# Finding the pressure at which HfSn3O8 (P-42m) has a desired band gap

This study addressed the pressure required for a band gap of 3.456 eV in HfSn3O8 (P-42m), within 0.010 eV. The band gap was calculated with HSE06@PBE using GPAW 26.7.0. The crystal structures had been relaxed with r2SCAN before these calculations. Only the settings 0, 2, 4 and 6 GPa were available for the calculations.

The search began at 0 GPa, which gave 3.389 eV.
With the first result too low at an end of the available range, all remaining candidates lay on a single side. 2 GPa was tried next and gave 3.457 eV.
This value fell within the tolerance, so the search was concluded after two runs.